Calculations with HSE06@PBE, performed in GPAW, are used to locate the strain along [110] under uniaxial stress at which WO3 (P-42_1m) has a band gap of 3.00 eV, within 0.01 eV. All structures entered the calculations already relaxed, the relaxation having been done with r2SCAN. Within this study, a crystal can be computed at 0, +0.5, +1 and +1.5 % only.

An initial run is made at +0.5 %, and it gives 2.94 eV. The result is too low. To learn which way the value moves, a second calculation is made at 0 %, which returns 2.89 eV. Drawing a straight line through the last two points places the target near +1.10 %. The run is made at +1 %, the nearest possible setting, and returns 3.00 eV. That is close enough to the target of 3.00 eV, so the search stops after three runs.